### How the strain along [010] under uniaxial stress controls the uniaxial stress of LiNbO3 (C2/m)

The task is to find the strain along [010] under uniaxial stress that brings the uniaxial stress of LiNbO3 (C2/m) to 2.183 GPa, within 0.300 GPa. Each run is a calculation with LDA in SIESTA. Calculations are available only at the following settings: -1.6, -0.8, +0.8 and +1.6 %.

At -1.6 %, the starting point, the value is -2.584 GPa. So far the result is too low. It is known that more stretching needs more tensile stress. The search therefore moves to -0.8 %. The value there is -1.336 GPa.

A straight line through the two latest results suggests about +1.46 %. Since +1.6 % is the nearest setting, we run there. It gives 2.701 GPa. The target lies between the results at -0.8 % and +1.6 %. The next run is therefore at +0.8 %, between the two. It gives 1.317 GPa. No available setting meets the target. The results for +0.8 % and +1.6 % enclose 2.183 GPa, yet both fall outside the tolerance. Of these, +1.6 % comes nearest, with 2.701 GPa. Linear interpolation places the target at about +1.30 %.